For Co (hcp), which share of Co replaced by Pt gives a lattice parameter a of 2.5118 Å, within 0.0010 Å? We answer this with calculations in the chgnet package, using CHGNet 0.3.0. A run may be requested at 0, 2.78, 4.17 and 6.25 %, but not at any other setting.

A first calculation at 6.25 % yields 2.5191 Å.

With the first setting already at the limit of the range and its result too high, every remaining candidate lies on one side. Next in line is 4.17 %, with a result of 2.5113 Å.

This is within the tolerance of the target, and the search is complete.

An interpolation between the runs puts the point of exactly 2.5118 Å at roughly 4.30 %.